**The volume per atom of Al2NiPt (Pmn2_1) as a function of the biaxial strain in the (100) plane**

Our aim is a volume per atom of 14.06 Å³ for Al2NiPt (Pmn2_1), within 0.01 Å³, by choosing the biaxial strain in the (100) plane. We find the right setting through MACE-MPA-0 calculations done with MACE 0.3.16. Calculations can be run only at the settings 0, +0.5, +1 and +1.5 %.

We start with +1 % and obtain 14.20 Å³. The result is too high. Physics helps with the next choice here: stretching a crystal usually gives it more volume. Following this, we move to 0 %, which gives 14.06 Å³. This value is close enough to the target, so the search is finished.